I search 11 films with (110) faces for an ionisation energy of 5.5 eV, allowing 0.2 eV. One candidate at a time, I compute the ionisation energy with r2SCAN in VASP 6.6.1. I did not relax the structures again, as this had been done beforehand with LDA.

For each candidate I already know the band gap from earlier calculations:

```
candidate	crystal structure	film	band gap (eV)
TiO2(110)	P4_2/mnm	9.7 Å	1.787
Pb5SeS4(110)	I4/mmm	5.9 Å	1.689
NbBO4(110)	I4_1/amd	8.7 Å	3.206
SiO2(110)	C222_1	4.3 Å	6.400
RbBr(110)	CsCl type	22.4 Å	4.720
Si2N2O(110)	–	14 Å, N at the surface	4.330
ZrHfO4(110)	I4_1/a	3.5 Å	4.178
LiSi2N3(110)	Cmc2_1	13.7 Å	4.211
Sc2InN3(110)	I4/mmm	6.7 Å	1.751
In5Sb3P2(110)	–	11 Å, P at the surface	0.609
B5As2P3(110)	–	8 Å, As at the surface	0.654
```

I choose using a trend from earlier results for films with (110) faces: where the band gap is larger, the ionisation energy is mostly higher as well. I begin with Si2N2O(110) and get an ionisation energy of 6.9 eV. The value is too high, so the next candidate is NbBO4(110), with a smaller band gap of 3.206 eV. It yields 8.2 eV. With NbBO4(110) I went further from the target, contrary to the rule of thumb. The band gap alone does not decide the matter, and I go on. To bring the value down I need a smaller band gap, so I calculate In5Sb3P2(110) (0.609 eV) and find 4.9 eV. A straight line through the last two results puts the target at a band gap of about 1.081 eV. Of the crystals left, B5As2P3(110) comes nearest (0.654 eV), and it gives 5.4 eV. This crystal meets the requirement, and the search ends.